**Target maximum zone-centre phonon frequency without LO shift among crystals that contain bromine**

Among 13 crystals that contain bromine, one with a maximum zone-centre phonon frequency without LO shift of 804.8 cm⁻¹, within 20.0 cm⁻¹, is sought. Candidates are calculated one at a time with PBEsol in VASP 6.6.1.

The table lists the mean nearest-neighbour distance of each candidate, as obtained in earlier calculations.

```
candidate             mean nearest-neighbour distance (Å)
SrBrF (P4/nmm)                                       2.73
Ba2NaBrO6 (Fm-3m)                                    2.07
Cs2Pb2Br5Cl (Fmm2)                                   3.04
Ag2IBr (R3m)                                         2.70
LiBrO3 (R3m)                                         1.73
CsBaBr3 (Pnma)                                       3.25
Ag2SnBr4Cl2 (I4/mmm)                                 2.70
CsBrF6 (R-3)                                         2.04
NaLiBr2 (P4/mmm)                                     2.85
LiBrF (I4/mmm)                                       2.00
AgBr (zinc blende)                                   2.66
Cs2AgSbBr6 (Fm-3m)                                   2.99
KSr2AsBr2 (P-6m2)                                    3.17
```

For crystals that contain bromine, earlier results link a larger mean nearest-neighbour distance mostly to a lower maximum zone-centre phonon frequency without LO shift. The search uses this to choose candidates. Starting with KSr2AsBr2 gives 186.8 cm⁻¹. Too low, hence a smaller mean nearest-neighbour distance. LiBrF, at 2.00 Å, gives 470.3 cm⁻¹. The result is too low, so LiBrO3 follows, with a smaller mean nearest-neighbour distance of 1.73 Å. It yields 799.0 cm⁻¹. This crystal meets the target 804.8 cm⁻¹ within the tolerance and ends the search after three runs.